Among 10 crystals of space group R32, I look for one with a density of 7.117 g/cm³, allowing 0.100 g/cm³ either way. Each candidate is calculated separately with SevenNet-l3i5+D3(BJ) in SevenNet 0.13.0.

I do not need to calculate the mean atomic mass. It is known for all candidates and listed here.

| candidate | mean atomic mass (u) |
|---|---|
| YAlO3 | 32.78 |
| ScIn3O6 | 48.54 |
| SrY2SnO6 | 48.01 |
| GeO2 | 34.88 |
| LaYAl2O6 | 37.78 |
| Lu2YAlO6 | 56.18 |
| SrSnBi2O6 | 72.03 |
| GaInS3 | 56.14 |
| YGaO3 | 41.33 |
| Sr2SiCO6 | 31.13 |

I choose the next candidate using a trend from earlier results: in crystals of space group R32, a higher mean atomic mass mostly comes with a higher density. I start with LaYAl2O6, whose density comes out as 5.922 g/cm³. To bring the value up, I go to a crystal with a higher mean atomic mass: SrY2SnO6 (48.01 u). It gives 5.188 g/cm³. The result for SrY2SnO6 moved away from the target, against the rule of thumb, so the mean atomic mass is not all that counts. I carry on with the search. Since the value is too low, I choose a crystal with a higher mean atomic mass, namely SrSnBi2O6 at 72.03 u. Its result is 7.222 g/cm³. Since the value is too high, I choose a crystal with a lower mean atomic mass, namely Lu2YAlO6 at 56.18 u. Its result is 7.072 g/cm³. With this crystal I have found the one with 7.117 g/cm³, after four runs in all.